I sought the pressure at which the band gap of K2Te (antifluorite) comes to 2.8 eV with a tolerance of 0.1 eV, running HSE06 calculations in PySCF at several settings. The crystal structures used here had previously been relaxed with r2SCAN. The available data are limited to the settings 0, 1, 2 and 4 GPa.

The run at 2 GPa, with which I began, gives 3.1 eV. That is too high, but from one point alone I cannot tell which direction lowers it. I therefore tried 1 GPa and obtained 3.0 eV.

A linear estimate from the last two results places the target near -1.0 GPa. I therefore ran at 0 GPa, the closest setting available, which gives 2.8 eV. This meets the target of 2.8 eV within the tolerance, which concludes the search.